The pressure at which the change in volume per atom of Y3Si6N11 (P4bm) reaches -2.027 % within 0.300 % is sought. It is determined by PBEsol calculations with Quantum ESPRESSO. Results can be obtained at 3, 6, 9 and 12 GPa and at no intermediate or additional settings.

At 9 GPa, a value of -5.933 % is obtained.
This is too low, and the direction is not yet known, so a second run is made at 12 GPa. It gives -7.732 %.
Linear estimation from the last two runs gives about 2.5 GPa. The run is made at 3 GPa, the closest available, with the result -2.046 %.
With this, -2.027 % is matched within the tolerance after three runs, and the search is closed.